## Choosing among crystals that contain aluminium by Young's modulus

We search 13 crystals that contain aluminium for a Young's modulus of 129.30 GPa, with a tolerance of 7.00 GPa, calculating one candidate at a time with r2SCAN in the unnamed code. The following table gives the formation energy for each candidate, as found in earlier calculations.

```
candidate,formation energy (eV/atom)
MgAlInO4 (R3m),-2.67
AlGa3P4 (P-4m2),-0.58
Al2Co (I4/mmm),-0.37
AlCuAg (P3m1),0.00
Al2Ni5Pt (I4/mmm),-0.49
Zr2HfAlN (Cmcm),-1.08
Al3CuPt (P3m1),-0.66
Al5Ga3As4P4 (Cm),-0.36
AlGa2In3P6 (P31m),-0.44
ScAlO3 (R3c),-3.54
Al6AsN5 (P31m),-1.29
ZrTiAl4O10 (Amm2),-3.33
AlGa5N6 (R3),-0.82
```

Previous work on crystals that contain aluminium shows that a higher formation energy mostly comes with a lower Young's modulus, which gives us a sensible order in which to try the candidates.

The first candidate is AlGa2In3P6, whose Young's modulus comes out at 105.90 GPa.

This is too low, so the next candidate should have a lower formation energy: AlGa5N6, with -0.82 eV/atom. It gives 293.48 GPa.

A linear estimate from the last two results suggests a formation energy of about -0.49 eV/atom. Among those left, Al2Ni5Pt is nearest, with -0.49 eV/atom. Its result is 264.93 GPa.

Over three runs, no crystal matched. Taking the results and the search rule together, the formation energy of the crystal sought ought to lie between -0.49 eV/atom and -0.44 eV/atom. No candidate left untried has a value in that range, so the search ends here. The best result was 105.90 GPa, for AlGa2In3P6.